## A crystal with the wanted Debye temperature among crystals of two elements

Goal: find a crystal among 11 crystals of two elements with a Debye temperature of 213 K ± 10 K. Each candidate gets its own MACE-MPA-0+D3(BJ) run in MACE. We already have the mean nearest-neighbour distance for all candidates from earlier calculations:

| candidate | mean nearest-neighbour distance (Å) |
|---|---|
| NaN3 (R-3m) | 1.530 |
| GaSb (wurtzite) | 2.649 |
| CdO (wurtzite) | 2.207 |
| GaN (wurtzite) | 1.948 |
| HgSe (wurtzite) | 2.681 |
| InSb (wurtzite) | 2.822 |
| CdTe2 (Pa-3) | 2.835 |
| ZnSe (zinc blende) | 2.457 |
| CdSe (wurtzite) | 2.657 |
| ZnTe (P6_222) | 2.675 |
| AlSb (wurtzite) | 2.657 |

Guide for the choice: in earlier results for crystals of two elements, those with a larger mean nearest-neighbour distance mostly have a lower Debye temperature. I started with NaN3, which gives a Debye temperature of 399 K. The result is above the target, so the next candidate should have a larger mean nearest-neighbour distance. CdO has 2.207 Å and comes out at 207 K. This result fits, so this crystal is the answer and the search ends.